Calculations with PBEsol in VASP are used to determine the pressure at which Zr (hcp) reaches a basal-plane Drude plasma energy of 4.38 eV, allowing a deviation of 0.02 eV. Calculations are available only at 0, 2, 4 and 8 GPa, so the answer can be given only in terms of these settings.

A first calculation at 0 GPa gives a value of 3.98 eV. The opening run used a setting at the limit of the range, and its value turned out to be too low. This left only one side of the range open, so the search moved on to 2 GPa, where the value was 4.06 eV. A linear estimate from the two latest runs gives about 10.0 GPa for the target, and the nearest available setting, 8 GPa, produces 4.39 eV. This lies within the tolerance of the target, and the search therefore ends here.